### A survey of crystals that contain indium for a chosen density

Our goal is a density of 6.134 g/cm³, within 0.100 g/cm³, and the candidates are 10 crystals that contain indium. Each is calculated separately with PBEsol using SIESTA 5.4.2.

For each candidate, the mean atomic mass is known in advance, as shown in the following table.

```
candidate   structure  mean atomic mass (u)
InCd2N           R-3m                  88.4
In4As3N           R3m                  87.3
ScGaInN3           Cm                  45.3
GaInSe3          C2/m                  84.3
In2CuAgSe4       Aem2                  89.6
AlInAs2          P3m1                  72.9
Ga2InBN4           Cm                  40.1
In8CdPt          C222                 122.6
Sc3InC          Pm-3m                  52.3
MgInPd2       Heusler                  88.0
```

For crystals that contain indium, earlier results suggest that the mean atomic mass and the density tend to rise together: a higher mean atomic mass mostly comes with a higher density. This guides the choice of candidates.

The first candidate is MgInPd2, and its density comes out as 8.828 g/cm³. Because the last value is too high, the next candidate should have a lower mean atomic mass. Ga2InBN4, at 40.1 u, is chosen and yields 6.083 g/cm³. With that, the search is over, since this crystal matches the target within the tolerance after two runs.